For a set of 14 crystals that contain antimony, the task is to find one with a band gap of 3.5 eV, within 0.1 eV. Candidates are calculated one by one with vdW-DF-C09 in SIESTA 5.4.2.

Values of formation energy from earlier calculations are collected for all candidates in the following table.

<table>
<tr><th>candidate</th><th>formation energy (eV/atom)</th></tr>
<tr><td>YBi2SbS6 (Cm)</td><td>-0.97</td></tr>
<tr><td>AlGaIn2Sb4 (Amm2)</td><td>-0.07</td></tr>
<tr><td>Al4SbAs3 (Amm2)</td><td>-0.38</td></tr>
<tr><td>GaIn3SbAs3 (Pm)</td><td>-0.14</td></tr>
<tr><td>GaSb3Te2S4 (Cm)</td><td>-0.42</td></tr>
<tr><td>GeSb2Se4 (R-3m)</td><td>-0.09</td></tr>
<tr><td>GaSb3Te2Se4 (Cm)</td><td>-0.26</td></tr>
<tr><td>Li2NbSbO6 (R-3)</td><td>-2.26</td></tr>
<tr><td>BaSbO3 (R-3)</td><td>-2.33</td></tr>
<tr><td>Ga2In4Sb5P (P3m1)</td><td>-0.05</td></tr>
<tr><td>LiSbSeO (R3m)</td><td>-1.04</td></tr>
<tr><td>ScSb3Te5Se (Pm)</td><td>-0.46</td></tr>
<tr><td>GeBiSbSe4 (R3m)</td><td>-0.10</td></tr>
<tr><td>Ba2LaSbO6 (R-3)</td><td>-2.94</td></tr>
</table>

The choice was guided by earlier results for crystals that contain antimony, among which those with a higher formation energy mostly have a smaller band gap.

The first calculation, for GaSb3Te2S4, gives 0.3 eV. The result is below the target, so we choose a crystal with a lower formation energy, namely Ba2LaSbO6 (-2.94 eV/atom). It gives 3.5 eV. The result matches the target of 3.5 eV within the tolerance, so this crystal is the one sought.